The search covers 10 crystals with the rock-salt structure that contain sulfur for a maximum zone-centre phonon frequency without LO shift of 321.50 cm⁻¹ ± 7.00 cm⁻¹. Each candidate is calculated separately with r2SCAN in the unnamed code. For each candidate, the bulk modulus is available from earlier calculations. The values are as follows.

| candidate | bulk modulus (GPa) |
|---|---|
| CdS | 82.45 |
| YS | 100.04 |
| ZrS | 140.72 |
| ScS | 106.92 |
| BaS | 44.57 |
| LaS | 84.56 |
| InS | 66.26 |
| PbS | 57.29 |
| MgS | 79.86 |
| ThS | 123.16 |

Earlier results for crystals with the rock-salt structure that contain sulfur mostly pair a higher bulk modulus with a higher maximum zone-centre phonon frequency without LO shift. The next candidate is chosen on that basis. The first candidate is LaS, with a maximum zone-centre phonon frequency without LO shift of 258.35 cm⁻¹. ScS follows, chosen for its higher bulk modulus of 106.92 GPa. Result: 316.61 cm⁻¹. With this result inside the tolerance, this crystal is the answer. The search ends.